Setting the share of Ga replaced by In to reach a chosen band gap in AlGa4AsP4 (Cm)

This section looks at the band gap of AlGa4AsP4 (Cm). We look for the share of Ga replaced by In where it equals 1.55 eV, within 0.03 eV. All runs use r2SCAN in VASP. The runs are limited to 0, 25, 50, 75 and 100 %.

The first result, at 100 %, is 1.22 eV.

The search started at one end of the range, and the result was too low. That leaves only the settings on one side. I chose 50 % for the next run. The result was 1.54 eV.

This result is within the tolerance. The search took two runs in total.